For 10 phosphorus vacancies, the defect formation energy is computed candidate by candidate with PET-OMat-S+D3(BJ) in UPET 0.3.1 until one reaches 4.60 eV within 0.06 eV.

Previously calculated maximum shifts of a host atom for all candidates are as follows.

| candidate | crystal structure | defect | max. shift of a host atom (Å) |
|---|---|---|---|
| LiHgP | R3m | P vacancy, +3% biaxial strain in the (111) plane, cell of 23 atoms | 0.734 |
| In2SbP | P3m1 | P vacancy, cell of 35 atoms | 1.431 |
| GaP | wurtzite | P vacancy, −1.5% biaxial strain in the (0001) plane, cell of 35 atoms | 0.188 |
| CuP2 | P2_1/c | P vacancy (4-fold site), cell of 23 atoms | 0.412 |
| Ga5As3P2 | Imm2 | P vacancy, cell of 29 atoms | 0.537 |
| AlGa2In2P5 | R3m | P vacancy (next to 1 Al and 3 In), cell of 29 atoms | 0.356 |
| TaNb3P4 | C2 | P vacancy (site 3 of 3), cell of 31 atoms | 0.037 |
| In4AsP3 | P-43m | P vacancy, cell of 31 atoms | 0.493 |
| In2AsP | P3m1 | P vacancy, cell of 35 atoms | 0.671 |
| ZnGeP2 | I-42d | P vacancy, cell of 31 atoms | 0.350 |

Candidates are ordered using a trend found earlier for phosphorus vacancies, in which a larger maximum shift of a host atom mostly goes with a lower defect formation energy.

Initial candidate: the P vacancy in AlGa2In2P5, with 1.92 eV.

The result is too low. Next is a crystal with a smaller maximum shift of a host atom: the P vacancy in TaNb3P4, with 0.037 Å. It gives 4.63 eV.

This crystal meets the criterion. The search ends after two runs.